# Pressure and the maximum zone-centre phonon frequency without LO shift of CaS (rock salt)

Using PBEsol in VASP 6.6.1, I searched for the pressure at which CaS (rock salt) has a maximum zone-centre phonon frequency without LO shift of 238.3 cm⁻¹, within 1.0 cm⁻¹. The answer has to come from runs at 0, 1, 2, 3 and 4 GPa, as I cannot run at any other setting.

My first run was at 4 GPa, and the result is 259.2 cm⁻¹. The first run was at an extreme setting and gave a value that was too high. Only settings on one side of it remain, so I continued with 2 GPa, which gives 245.6 cm⁻¹. A straight line through the last two runs reaches the target at about 0.9 GPa. The nearest setting available is 1 GPa, which gives 238.4 cm⁻¹. With this result the search is finished, after three runs in total.